## Finding the right strain along [010] under uniaxial stress for the volume per atom of TiNiPt2Si4 (Pm)

You wanted to know what strain along [010] under uniaxial stress brings the volume per atom of TiNiPt2Si4 (Pm) to 14.83 Å³, give or take 0.01 Å³. I ran PBE calculations in Quantum ESPRESSO to find out. The calculations can only be run at 0, +0.75, +1.5 and +2.25 %.

At 0 %, the starting point, the result was 14.80 Å³.
So far the value had come out too low. As stretching a crystal usually gives it more volume, the sensible next step was +1.5 %, and that run gave 14.86 Å³.
Fitting a straight line to the last two runs points to about +0.75 %. The run at +0.75 %, as close to that as the settings allow, gave 14.83 Å³.
That falls within the tolerance, so no further runs were needed.

Below is a summary of each run mentioned above, kept in the order I ran them.

\begin{tabular}{lr}
\hline
strain (\%) & volume per atom (Å³) \\
\hline
0 & 14.80 \\
1.5 & 14.86 \\
0.75 & 14.83 \\
\hline
\end{tabular}